The question here is at which biaxial strain in the (10-10) plane the volume per atom of AlN (P6_3/mmc) reaches 10.072 Å³, within 0.020 Å³. We answer it with PBE calculations in the unnamed plane-wave code. The available settings are limited to -1.5, -0.75, 0, +0.75 and +1.5 %.

The first run, at 0 %, gives 9.958 Å³. Our current value is too low, and stretching a crystal usually gives it more volume. The search therefore moves to +0.75 %, which gives 10.040 Å³.

We are heading in the right direction, just not far enough yet. At +1.5 % the result is 10.122 Å³. Here the search finds no suitable setting. Neighbours +0.75 % and +1.5 % give results on either side of 10.072 Å³, and both are outside the tolerance. The best we can do is +0.75 %, at 10.040 Å³. Interpolating in a straight line between the two results, the target would be reached at about +1.04 %.